Determination of the biaxial strain in its plane that gives Ga2TeSe (single layer) the required maximum zone-centre phonon frequency without LO shift

This section describes a search for the biaxial strain in its plane that brings the maximum zone-centre phonon frequency without LO shift of Ga2TeSe (single layer) to 292.76 cm⁻¹, within 0.40 cm⁻¹. All runs use PBE in SIESTA 5.4.2. Runs can be carried out at -0.5, 0, +0.5 and +1 % only.

The first run, at −0.5 %, gives 295.62 cm⁻¹. At the extreme setting used first, the computed value is too high. The remaining settings lie on a single side, and +0.5 % is taken next. It gives 290.34 cm⁻¹. The straight line through the two latest results crosses the target at about +0.04 %. Accordingly, the next run is made at 0 %, the closest available setting. It gives 293.03 cm⁻¹. The result matches the target within the tolerance, and the workflow stops after three runs.

The runs described above are listed below in the order in which they were performed.

| strain (%) | max. phonon at Γ, no LO shift (cm⁻¹) |
|---|---|
| −0.5 | 295.62 |
| 0.5 | 290.34 |
| 0 | 293.03 |